For MgZrO3 (Cm), we look for the biaxial strain in the (001) plane at which the minimum direct gap comes to 4.93 eV, allowing a deviation of 0.01 eV. Each run uses HSE06@PBE in GPAW. Structural relaxation was not part of these runs: it had been done before with r2SCAN. Calculations are available only at the following settings: -3.6, -2.4, -1.2 and 0 %.

To start, we try 0 %, which gives 4.98 eV.

Here the first result is too high, and it came from an extreme setting. That leaves settings on one side only. Taking -2.4 % next, we obtain 4.84 eV.

The linear estimate from the last two runs is about -0.9 %. Taking the nearest setting, -1.2 %, we find 4.93 eV.

Since this result is within the tolerance of the target, no further run is needed.